The goal is a volume per atom of 10.32 Å³ for H3SeC4 (P2_1/c), within 0.10 Å³. We change the pressure and calculate the volume per atom with r2SCAN+D3(BJ), using the unnamed code. You can run the calculation at 0, 1.5, 3 and 6 GPa, but at no other setting.

First we calculate at 0 GPa. This gives 12.03 Å³. The current value is too high. Because pressure lowers the volume per atom, the next setting is 3 GPa. This run gives 10.33 Å³. We are close enough to 10.32 Å³ now, so we stop. In total we made two runs.